The question considered here is the biaxial strain in the (001) plane at which Al3Cu2Ir (Cmmm) attains a volume per atom of 13.490 Å³, with a tolerance of 0.020 Å³. Calculations with PET-OMAD-S, carried out in UPET 0.3.1, are used to answer it. Calculations are available only at 0, +1.2, +2.4 and +3.6 %.

A first calculation at 0 % yields 13.065 Å³.

Stretching a crystal usually gives it more volume, as is known. As the value so far is too low, the search continues with +1.2 %, which produces 13.182 Å³.

A straight line through the last two runs reaches the target at about +4.4 %. The nearest available setting lies at +3.6 %, where the result is 13.491 Å³.

The result meets the target of 13.490 Å³ within the tolerance, so the search stops after three runs.